## Matching a wanted electron affinity within films that contain lead

Among 10 films that contain lead, we search for one whose electron affinity is 3.81 eV within 0.03 eV. The candidates are calculated one by one with LDA, using GPAW 26.7.0. We start from results that are already available. Earlier calculations give the following values of band gap for the candidates.

| candidate | crystal structure | film | band gap (eV) |
|---|---|---|---|
| BaSnPbO4(001) | – | 13 Å, Pb at the surface | 2.397 |
| Pb3TeSeS(11-20) | P3m1 | 6.4 Å | 0.409 |
| ZrPbS3(010) | Pnma | 7.4 Å | 1.516 |
| CdPbTeSe(11-20) | R3m | 4.2 Å | 1.258 |
| CsPbBr3(100) | I4/mcm | 7.9 Å | 2.458 |
| Pb2SeS(11-20) | R3m | 4.2 Å | 1.517 |
| SnPb2TeSe2(110) | I4/mmm | 9.2 Å | 0.202 |
| SnPbTe2(11-20) | R-3m | 4.5 Å | 0.731 |
| Pb3SeS2(11-20) | P-3m1 | 4.2 Å | 1.528 |
| Sn2Pb3S5(001) | – | 15 Å, Sn at the surface | 0.461 |

In films that contain lead, as earlier results show, the electron affinity mostly decreases as the band gap becomes larger. This served as our guide in the search.

We start with ZrPbS3(010), which gives 4.61 eV. Since the value is too high, the next choice is BaSnPbO4(001), with a larger band gap of 2.397 eV. Its result is 3.03 eV. Since the value is too low, the next choice is Pb2SeS(11-20), with a smaller band gap of 1.517 eV. Its result is 3.49 eV. It is worth recording how this search ended. The runs completed so far, read alongside the search rule, indicate that the crystal we are looking for should have a band gap between 1.516 eV and 1.517 eV. None of the remaining candidates lies in that window, so the search closes without a result. Of the crystals computed, Pb2SeS(11-20) came closest, with 3.49 eV.